# Tuning the density of Ba3Ti2SnO9 (P4/mmm) by pressure

For Ba3Ti2SnO9 (P4/mmm) I look for the pressure that brings the density to 6.62 g/cm³ within 0.03 g/cm³. The runs are PBE calculations done in the unnamed plane-wave code. Only the settings 0, 4, 8 and 16 GPa are open to calculation.

Beginning with 16 GPa, I get 6.88 g/cm³.

I next try 4 GPa, because the current value is too high and pressure raises the density. The run gives 6.47 g/cm³.

A straight line through the last two runs reaches the target at about 8.4 GPa. The nearest setting available is 8 GPa, which gives 6.61 g/cm³.

So 8 GPa is the answer, with 6.61 g/cm³, reached in three runs.